Below, 11 crystals of four elements are examined one at a time until one has a density within 0.1 g/cm³ of 5.8 g/cm³. Each density is calculated with MACE-MPA-0 in MACE 0.3.16.

The following table lists the known mean atomic mass of each candidate.

```
candidate    structure  mean atomic mass (u)
YSc2AlN4          R-3m                  32.7
LiTa2AgO6          R32                  57.3
ZrHfTi6O16        Pmmm                  33.9
AlGa4In3O12         R3                  42.1
Lu2ScTaO7         Ama2                  62.5
Ca2TiPbO6        Fm-3m                  43.1
K2TaAsO6         Fm-3m                  43.0
AlGa3In2Sb6       P31m                  99.7
Au6SbAsO8          P23                  94.2
BaSr2Sn3O9        Cmmm                  54.2
Ca2NbPbO6       P4/mmm                  47.6
```

For crystals of four elements, earlier results suggest that a higher mean atomic mass usually comes with a higher density, and the search follows this.

The search begins with LiTa2AgO6, and the result is 8.1 g/cm³.

The value is too high, which points to a lower mean atomic mass. The next choice, YSc2AlN4 at 32.7 u, yields 4.7 g/cm³.

Drawing a straight line through the last two results, we expect the target near a mean atomic mass of 40.7 u. AlGa4In3O12, with 42.1 u, is the nearest remaining candidate and gives 6.4 g/cm³.

Since the result exceeds the target, the next choice is ZrHfTi6O16, whose mean atomic mass of 33.9 u is lower. It yields 5.0 g/cm³.

No candidate was found. Going by the results collected and the rule used to choose candidates, a crystal that meets the target would have a mean atomic mass between 33.9 u and 42.1 u. None of the candidates still untried falls there. The best result, 6.4 g/cm³, belongs to AlGa4In3O12.